The task is to find, among 11 crystals of space group I4/mmm that contain bromine, one with a minimum direct gap of 3.98 eV within 0.10 eV. Candidates are calculated one after another using PBE in VASP 6.6.1.

The table below lists the formation energy of every candidate, taken from earlier calculations.

```
candidate,formation energy (eV/atom)
Cs3Na2Br5,-1.6856
Mg4CBr4,-0.7092
Na3ScBr4F2,-2.1391
CsAuBr3,-0.9963
Na5Br4Cl,-1.6808
Cs2SnI4Br2,-1.1472
Na4BrCl3,-1.7800
CsRb3Br2Cl2,-1.9037
CsRb3I2Br2,-1.7146
Rb3Na2Br5,-1.7024
Na3AuBr4,-1.1925
```

Earlier results for crystals of space group I4/mmm that contain bromine show that those with a higher formation energy mostly have a smaller minimum direct gap, and we use this to guide the choice.

Our first candidate, Na4BrCl3, gives 4.71 eV.

Too high. A higher formation energy should help, so Cs3Na2Br5 is next, with a formation energy of -1.6856 eV/atom. It gives 3.61 eV.

The last two results, joined by a straight line, point to a formation energy near -1.7174 eV/atom. We therefore try CsRb3I2Br2 (-1.7146 eV/atom), the nearest remaining candidate, and obtain 3.83 eV.

Over three runs, no crystal matched. Taking the results and the search rule together, the formation energy of the crystal sought ought to lie between -1.7800 eV/atom and -1.7146 eV/atom. No candidate left untried has a value in that range, so the search ends here. The best result was 3.83 eV, for CsRb3I2Br2.